This search varies the biaxial strain in its plane for ZrBrN (single layer). The target is an ionisation energy of 6.72 eV, give or take 0.01 eV. The calculations use r2SCAN+rVV10 in VASP 6.6.1. Structure relaxation was done separately, with LDA. The runs are limited to -2, -1, 0, +1 and +2 %.

We start at 0 %. The result is 6.63 eV. The value is below the target. The direction is not yet known, so a second run follows at -1 %. It gives 6.57 eV. The result moved away from the target. Reversing the direction, we run at +2 % and get 6.76 eV. Drawing a straight line through the last two results gives about +1.4 %. The nearest setting we can use is +1 %. There the value is 6.70 eV. Neither +1 % nor +2 % gives a result within the tolerance. Their results lie on either side of 6.72 eV. Of the two, +1 % comes closer, with 6.70 eV. A straight line through both results meets the target at about +1.3 %.